### Search over thickness of a film with (10-10) faces for a target mean nearest-neighbour distance of PtSb2 (P-3m1)

Search over thickness of a film with (10-10) faces for PtSb2 (P-3m1). Target mean nearest-neighbour distance: 2.6390 Å within 0.0020 Å. Each run is a PBE calculation in VASP 6.6.1. The available settings are 3.5, 6.9, 10.4 and 13.8 Å. No others can be run.

The search starts at 10.4 Å, which gives 2.6520 Å. The value lies above the target. A second run at 3.5 Å should show the direction. It gives 2.6212 Å. Bracketed by 3.5 Å and 10.4 Å. Next setting: 6.9 Å, in between. Value: 2.6388 Å. Target met: 6.9 Å gives 2.6388 Å. Runs made: three runs.